# A wanted volume per atom for In4Se3S (Pm-3m): finding the right share of In replaced by Zn

At which share of In replaced by Zn does the volume per atom of In4Se3S (Pm-3m) come to 21.427 Å³, within 0.300 Å³? This is found out here by a series of calculations with PBEsol, carried out in VASP. It should be kept in mind that runs are possible at 0, 25, 50, 75 and 100 % and at no other settings.

To begin with, a calculation is made at 50 %. It gives 20.710 Å³.

The result is too low, but with only one run it is not known which way the setting should be changed. A second run is therefore made at 100 %, and 17.737 Å³ is obtained.

Going the other way, the next run is made at 0 %. This is done because the last step led away from the target. It gives 23.953 Å³.

The results at 0 % and 50 % lie on either side of the target. The next run is therefore made at 25 %, which lies between them, and 22.262 Å³ is obtained.

Settings 25 % and 50 % are neighbours, and their results enclose the target, 21.427 Å³. Neither of them is close enough, so the search ends without a match. The best result, 20.710 Å³, is given by 50 %. By linear interpolation, the target would be reached at about 38 %.